Strain along [010] under uniaxial stress as a control on the transverse strain of CdSiGeSnO7 (P1)

I now ask what strain along [010] under uniaxial stress brings the transverse strain of CdSiGeSnO7 (P1) to 0.637 %, allowing a tolerance of 0.090 %. To find out, I carried out a series of PBEsol calculations in VASP 6.6.1. The available data are limited to the settings -2.4, -1.2, +1.2 and +2.4 %.

A first calculation at -2.4 % yields 0.903 %. The value so far is too high. Since a crystal that is stretched in one direction usually shrinks across it, I move to -1.2 %, which gives 0.453 %. Since the results for -2.4 % and -1.2 % enclose the target of 0.637 % and no setting lies between these two, the search cannot go further, although neither result is within the tolerance. A linear estimate puts the target at about -1.7 %. The best available setting is -1.2 %, with 0.453 %.